The question here is which share of Mo replaced by W brings the lattice parameter a of NbMo2 (CdI2 type) to 4.5469 Å, with a tolerance of 0.0009 Å. The runs were done with PET-MAD-S 1.6 in UPET 0.3.1. Runs are possible only at the following settings: 0, 25, 50, 75 and 100 %.

We start at 75 % and obtain 4.5497 Å. The result lies too high. A single run shows no direction, so we add one at 100 %, giving 4.5534 Å.

A straight line through the two latest results hits the target at about 56 %. The closest setting is 50 %, with a result of 4.5473 Å. This is within the tolerance, so the search ends here.